The band gap of BeO (P4_2/mnm) should come to 7.38 eV (tolerance 0.01 eV). The strain along [100] under uniaxial stress is varied, and each setting is calculated with LDA in GPAW 26.7.0 with local orbitals. Structures used here were first relaxed at the HSE06 level. We can set up runs at -3, -2, -1 and 0 % and at no other setting.

At 0 % the result is 7.30 eV. With the first run at the end of the range and the result too low, the search can only go one way. −1 % comes next and gives 7.34 eV. A straight line through the last two runs reaches the target at about −2.0 %. The nearest available setting is −2 %, which gives 7.38 eV. This meets the target of 7.38 eV. Search ends.

The table gives every run from this search, in order of execution.

| strain (%) | band gap (eV) |
|---|---|
| 0 | 7.30 |
| −1 | 7.34 |
| −2 | 7.38 |